For Ni4B3 (C2/c), the question is which biaxial strain in the (100) plane gives a volume per atom of 8.275 Å³, with a tolerance of 0.020 Å³. The runs use vdW-DF-C09 in SIESTA. Calculations are available only at -2, -1, 0, +1 and +2 %.

A first run at 0 % yields 8.369 Å³. So far the value is too high. It is known that stretching a crystal usually gives it more volume, and this points to -2 % as the next setting. The calculation there gives 8.165 Å³. Drawing a straight line through the last two results puts the target near -0.9 %. The run is made at -1 %, the nearest available setting, and gives 8.264 Å³. The result is within the tolerance, and with that the search is complete after three runs.